Which of these 8 crystals that contain selenium comes to a transverse speed of sound of 1.652 km/s, within 0.080 km/s? Each is calculated in turn with PET-OMat-S using UPET. The table lists the mean nearest-neighbour distance of every candidate, taken from earlier calculations.

| candidate | mean nearest-neighbour distance (Å) |
|---|---|
| MoSe2O9 (Cmmm) | 1.8322 |
| FeCo8Se3S5 (I4mm) | 2.2219 |
| V2SeS (P-6m2) | 2.4187 |
| ZnIn2TeSe3 (Cm) | 2.5721 |
| Na3BSe3 (C2/c) | 2.4012 |
| Sn3PbSe4 (Pm-3m) | 3.0513 |
| CdPbSe2 (R-3m) | 2.9441 |
| In2CuAgSe4 (Aem2) | 2.5028 |

Previous work on crystals that contain selenium shows that their mean nearest-neighbour distances and transverse speeds of sound mostly move in opposite directions, which guides the selection.

For V2SeS, calculated first, the result is 3.749 km/s. Too high. The next candidate should have a larger mean nearest-neighbour distance, so we take CdPbSe2 (2.9441 Å). Its result is 1.710 km/s. With a value this close to the target of 1.652 km/s, this crystal is the answer, found after two runs.